On the share of Al replaced by Ti required for a chosen density of states near the Fermi level in Al4CoNiRh2 (P4/mmm)

This search looks for the share of Al replaced by Ti at which the density of states near the Fermi level of Al4CoNiRh2 (P4/mmm) equals 0.604 states/eV per atom, with a tolerance of 0.040 states/eV per atom. The calculations are done with PBEsol in VASP 6.6.1. Calculations are available only at 0, 25, 50, 75 and 100 %.

The first run, at 100 %, gives 1.187 states/eV per atom. A value too high at the extreme setting leaves settings on one side only. Of these, 50 % comes next. Its result is 0.794 states/eV per atom. By a linear estimate from the two most recent runs, the target lies at about 26 %. At 25 %, the nearest available setting, the result is 0.605 states/eV per atom. The target was 0.604 states/eV per atom. This result is within the tolerance, so no further run is needed.